In this exercise we look for the biaxial strain in the (0001) plane at which HfSnSe4 (P-3m1) has a volume per atom of 26.13 Å³, within 0.05 Å³. The calculations are done with r2SCAN+D3(BJ) in VASP. The setting cannot be varied freely here, because results can be obtained at -1, 0, +1 and +2 % and at no other values.

A first calculation at -1 % yields 25.37 Å³. So far the value is too low. Since stretching a crystal usually gives it more volume, the next setting should lie on the side that corrects this, and we therefore try 0 %, which gives 25.73 Å³. From a linear estimate through the last two runs, the target should lie near +1.1 %. The closest setting on offer is +1 %, which gives 26.10 Å³. The result is within the tolerance of the target, so we stop here, having made three runs.

The following table brings the runs together in the order in which they were made, so the steps of the exercise can be followed at a glance.

| strain (%) | volume per atom (Å³) |
|---|---|
| -1 | 25.37 |
| 0 | 25.73 |
| 1 | 26.10 |